The aim here is to find the strain along [111] under uniaxial stress for which CaF2 (fluorite) has a transverse strain of 0.159 %, to within 0.030 %. Calculations were carried out with MACE at the MACE-MPA-0 level. Runs are available at -1, -0.5, +0.5 and +1 % and at no other settings.

Starting at +0.5 %, we obtain −0.171 %. The current value is too low. As a crystal that is stretched in one direction usually shrinks across it, the appropriate next setting is −1 %, and this yields 0.353 %.

A linear estimate based on the last two points places the target near −0.44 %. We therefore ran at −0.5 %, the closest setting available, and obtained 0.174 %. As this falls within the tolerance, the search stops, having taken three runs in total.